The target here is a maximum zone-centre phonon frequency without LO shift of 751 cm⁻¹ for BAs (P6_3/mmc), accepted within 10 cm⁻¹. Runs at different values of the biaxial strain in the (0001) plane are calculated with LDA in GPAW 26.7.0 until one meets it. No run can be made at settings other than -3, -1.5, 0, +1.5 and +3 %.

The search starts at 0 %, where the result is 847 cm⁻¹. The result lies above the target. With only one run, the direction is not yet known, so the next run is placed at -3 %. It gives 952 cm⁻¹. The last two results define a straight line that reaches the target at about +2.7 %. Since the closest setting available is +3 %, the next run uses it and gives 753 cm⁻¹. The search is complete after three runs, because this value is within the tolerance.

Here is the complete set of runs from this workflow, arranged by the order of execution.

```json
[
  {"strain (%)": 0, "max. phonon at Γ, no LO shift (cm⁻¹)": 847},
  {"strain (%)": -3, "max. phonon at Γ, no LO shift (cm⁻¹)": 952},
  {"strain (%)": 3, "max. phonon at Γ, no LO shift (cm⁻¹)": 753}
]
```